The goal here is to find, among 8 crystals of space group Cm that contain oxygen, one with a mean nearest-neighbour distance of 1.8753 Å, within 0.0090 Å. Candidates were calculated one after another with PET-MAD-S 1.6 in UPET. We already know the mean atomic mass for all candidates, as shown below.

```
candidate   mean atomic mass (u)
Al2WSnO8                   40.38
TaNbO3                     64.37
La4SeS3O4                  66.23
Zr3Hf3N4O6                 60.07
TaWO3                      82.56
Ti2WMoO8                   41.96
Sc2HfGeO7                  41.18
Ti2RuWO8                   42.39
```

Within crystals of space group Cm that contain oxygen, the mean atomic mass and the mean nearest-neighbour distance have mostly risen together in earlier results: a higher mean atomic mass, a larger mean nearest-neighbour distance. That helps decide where to look.

1. First in line is Al2WSnO8. Its mean nearest-neighbour distance is 1.8352 Å.
2. The value falls short, which points to a crystal with a higher mean atomic mass. Next is Ti2RuWO8 (42.39 u), giving 1.8780 Å.

So this is the crystal we were after, and no further candidates need checking.